Tuning of the surface energy of Sc2AlIn2N5 (C2/m) by thickness of a film with (100) faces

At which thickness of a film with (100) faces does the surface energy of Sc2AlIn2N5 (C2/m) come to 2.75 J/m², within 0.01 J/m²? This is answered by r2SCAN calculations carried out in VASP. Only 4.6, 9.1, 13.7 and 18.3 Å are supported as settings for new runs.

The calculation at 18.3 Å yields 2.78 J/m². With the end of the range already tried and found too high, the remaining settings all lay on one side. Of these, 9.1 Å was chosen next. It gave 2.75 J/m². This result lies within the tolerance of the target value, so no further runs were made.